Which of the 14 crystals of space group P-1 has a density of 17.933 g/cm³, give or take 0.600 g/cm³? I checked one candidate at a time with PET-OMat-S calculations in UPET 0.3.1. For guidance I had the mean atomic mass of all candidates already, as in this table.

| candidate | mean atomic mass (u) |
|---|---|
| HfTi2VO8 | 37.76 |
| NiCuRh2F12 | 34.75 |
| NaTaH3O | 37.16 |
| Fe2SbAsS2 | 62.08 |
| TaW12Mo | 177.36 |
| NaVH3O | 15.49 |
| NaNbH3O | 22.49 |
| Pt4Se3S | 131.16 |
| LiBeBO3 | 12.46 |
| Sc6Al4GaInN12 | 30.43 |
| AgAuPt3 | 178.02 |
| CrCoPt2O4 | 70.64 |
| ScAlBr4Cl2 | 57.81 |
| FeCuPt2F12 | 46.10 |

The guide here was a trend from earlier results for crystals of space group P-1, in which a higher mean atomic mass mostly comes with a higher density. First up was HfTi2VO8, with a result of 5.645 g/cm³. Since the result was too low, I moved to a crystal with a higher mean atomic mass, TaW12Mo (177.36 u), and got 18.109 g/cm³. Since this is within the tolerance, this crystal is the answer, found after two runs.